Selecting from crystals with the rock-salt structure by Debye temperature

The task is to find, among 12 crystals with the rock-salt structure, a crystal with a Debye temperature of 497 K, within 8 K. The Debye temperature is computed for one candidate after another, using LDA in CP2K 2026.2. We already know the mean nearest-neighbour distance for every candidate from earlier calculations. They are collected in the following table.

| candidate | mean nearest-neighbour distance (Å) |
|---|---|
| YBi | 3.081 |
| SnO | 2.502 |
| SnTe | 3.125 |
| SiGe | 2.572 |
| LaN | 2.620 |
| SnC | 2.349 |
| NiSe | 2.427 |
| YS | 2.701 |
| SnS | 2.846 |
| GeS | 2.645 |
| MnTe | 2.795 |
| SnSe | 2.944 |

Earlier results for crystals with the rock-salt structure show a trend. Those with a larger mean nearest-neighbour distance mostly have a lower Debye temperature. We use this to guide the choice.

The first candidate is LaN. Its Debye temperature comes out as 414 K. The last result lies below the target. We pick SnC, since its mean nearest-neighbour distance of 2.349 Å is smaller. Its result is 502 K. This is within the tolerance. So this crystal is the one we were looking for.